Sought: a crystal among 9 crystals with the Heusler structure whose minimum optical phonon frequency is 217 cm⁻¹, within 4 cm⁻¹. The minimum optical phonon frequency is obtained with PBEsol in the unnamed code, for one candidate at a time. Earlier calculations provide the volume per atom of every candidate. The values are shown below.

```
candidate  volume per atom (Å³)
MnNi2Hg                   13.23
Ta2ZnMo                   16.10
ZnFeCo2                   11.03
Ni2ReSn                   13.62
MgScCu2                   15.68
Ta2CdMo                   17.33
TiCo2Ge                   11.98
TaW2Mo                    15.99
Ta2HgMo                   17.43
```

For crystals with the Heusler structure, earlier results indicate that the minimum optical phonon frequency mostly falls as the volume per atom rises. Candidates were therefore chosen on this basis. The calculation for the first candidate, MnNi2Hg, yields 169 cm⁻¹. Since the value is too low, a candidate with a smaller volume per atom is chosen. ZnFeCo2 (11.03 Å³) gives 220 cm⁻¹. The target of 217 cm⁻¹ is matched within the tolerance by this crystal, and the search was closed after two runs.